Among 9 films with (110) faces, the one with a surface energy of 1.257 J/m², within 0.080 J/m², is sought. The surface energy is calculated for one candidate at a time with SevenNet-0+D3(BJ) in SevenNet.

Earlier calculations provide the mean nearest-neighbour distance of every candidate, as summarised in the table below.

\begin{tabular}{lrrr}
\hline
candidate & crystal structure & film & mean nearest-neighbour distance (Å) \\
\hline
LaOF(110) & half-Heusler & 6.1 Å & 2.4023 \\
MgSnP2(110) & I-42d & 4.2 Å & 2.4646 \\
SrB6(110) & Pm-3m & 11.8 Å & 1.8800 \\
Sc3Al2N5(110) & C2/m & 11.6 Å & 2.0129 \\
InP(110) & zinc blende & 6.3 Å & 2.5339 \\
Ba2YNbO6(110) & Fm-3m & 5.9 Å & 2.1348 \\
Ca3BN3(110) & P4/mmm & 5.0 Å & 1.8741 \\
CsF(110) & rock salt & 8.4 Å & 2.8514 \\
Mg2As2O7(110) & C2/m & 5.1 Å & 1.7671 \\
\hline
\end{tabular}

In earlier results for films with (110) faces, the mean nearest-neighbour distance and the surface energy mostly change in opposite directions. This relation, limited to films with (110) faces, served as a guide in the search.

The search is started with MgSnP2(110), which gives 0.717 J/m².

With the result below the target, Ba2YNbO6(110) is selected next for its smaller mean nearest-neighbour distance of 2.1348 Å. This yields 1.359 J/m².

As the value exceeds the target, a candidate with a larger mean nearest-neighbour distance is chosen, namely LaOF(110) (2.4023 Å), which yields 0.964 J/m².

No further candidate was identified. On the basis of the calculated values and the rule applied throughout the search, a mean nearest-neighbour distance between 2.1348 Å and 2.4023 Å would be required, and no untried crystal lies in this range. The closest value obtained was 1.359 J/m², for Ba2YNbO6(110).